The task: among 8 crystals that contain gallium, find one with a transverse speed of sound of 3.622 km/s, within 0.030 km/s. Each candidate is calculated in turn with MACE-MPA-0 in MACE. Earlier calculations give the volume per atom of each candidate. The table lists them.

```
candidate     structure  volume per atom (Å³)
Zn2Ga3InO8         R-3m                 11.41
Sc2Ga5InN8        P-42m                 12.88
AlGaBP3            Imm2                 17.49
NaGaSiGeO6           C2                 11.47
Al4GaSb2As3       I-4m2                 25.66
YGa2             P6/mmm                 21.16
Sc7Ga5Ge6O30         P1                 12.43
ScGa5N6              Cm                 12.07
```

A rule from earlier results applies to crystals that contain gallium. Those with a larger volume per atom mostly have a lower transverse speed of sound. So the volume per atom guides the choice.

1. For ScGa5N6, the first candidate, the calculation gives 3.907 km/s.
2. Too high. We move to a larger volume per atom and pick Sc2Ga5InN8 (12.88 Å³). The result is 3.336 km/s.
3. That is too low. So a crystal with a smaller volume per atom comes next: Sc7Ga5Ge6O30, whose volume per atom is 12.43 Å³. It gives 3.611 km/s.

That is close enough to 3.622 km/s. The search ends after three runs.